AlFe7 (I4/mmm): which biaxial strain in the (001) plane gave the density we were after

What we set out to find was the biaxial strain in the (001) plane that brought the density of AlFe7 (I4/mmm) to 8.208 g/cm³ within 0.010 g/cm³, using LDA calculations in the unnamed code. Only the settings 0, +1.2, +2.4 and +3.6 % are admissible for the calculations.

The first run, at +3.6 %, gave 7.974 g/cm³. At this point the value was too low. We knew that stretching a crystal usually lowers its density, so we moved to +1.2 %, which gave 8.132 g/cm³. Going by a straight line through the two latest results, the target sat at roughly 0.0 %. The closest setting on offer was 0 %, which came out at 8.211 g/cm³. That landed within the tolerance, which ended the search.